# Finding the biaxial strain in the (110) plane that gives ZnSe (zinc blende) a chosen mean nearest-neighbour distance

The question is at which biaxial strain in the (110) plane the mean nearest-neighbour distance of ZnSe (zinc blende) reaches 2.432 Å, within 0.002 Å. Calculations with rSCAN in VASP are used to answer it. No settings other than -2.25, -1.5, -0.75 and 0 % can be run.

The search begins at 0 %, which yields 2.453 Å.

Because stretching a crystal usually moves its atoms apart, the search can respond to a value that is too high in a definite way. It continues with -1.5 %. That run gives 2.431 Å.

With this value the target is reached within the tolerance. The search is complete.

Interpolation between the calculated points gives about -1.432 % for a value of exactly 2.432 Å.